Target: an ionisation energy of 4.56 eV, within 0.10 eV. The candidates are 13 films with (11-20) faces that contain chlorine. We run PBEsol calculations in Quantum ESPRESSO 7.5, one crystal after another. Earlier calculations cover the band gap of each candidate. The values are collected in this table.

```
candidate           crystal structure                   film  band gap (eV)
Na3YCl6(11-20)                    R-3                  3.5 Å           4.52
Li3AgPCl(11-20)                   R3m                  3.5 Å           1.28
KClO3(11-20)                      R3m                  8.6 Å           5.29
Ba2TlPCl2(11-20)                P-6m2                  6.6 Å           0.17
RbKCl2(11-20)                    R-3m                  6.8 Å           4.11
Na4H2ICl(11-20)                     –  7 Å, I at the surface           3.28
Na4TlBrCl4(11-20)                R-3m                  4.1 Å           4.21
Li2Ag2BrCl3(11-20)                R3m                  9.5 Å           2.30
CuCl(11-20)                  wurtzite                  7.4 Å           1.36
Cd2AsCl(11-20)                   P3m1                  4.4 Å           1.76
Na2HCl(11-20)                    R-3m                  5.6 Å           3.02
Cs2BrCl(11-20)                   R-3m                  5.0 Å           4.28
ZnCdNCl(11-20)                    R3m                  5.2 Å           0.98
```

Earlier results for films with (11-20) faces that contain chlorine show a trend. Those with a larger band gap mostly have a higher ionisation energy. We use this to guide the choice.

We start with Li3AgPCl(11-20). The result is 3.38 eV. The result is below the target. The next candidate should have a larger band gap. We take Na2HCl(11-20), whose band gap is 3.02 eV, and get 4.57 eV. This crystal matches the target within the tolerance. The search is done.